### What strain along [100] under uniaxial stress brings W3MoO12 (I4mm) to the wanted reflectance at 589 nm

Problem: find the strain along [100] under uniaxial stress for which the reflectance at 589 nm of W3MoO12 (I4mm) is 23.0 %, within 0.2 %. Method: calculations with r2SCAN (shifted to the G0W0@r2SCAN gap), carried out in VASP. We are restricted to runs at -2.4, -1.2, 0, +1.2 and +2.4 %.

We start at 0 %. The result is 24.6 %. The value lies above the target, but from one run we cannot tell which way to move. A run at −1.2 % gives 23.1 %. This meets the target of 23.0 % within the tolerance, and the search ends.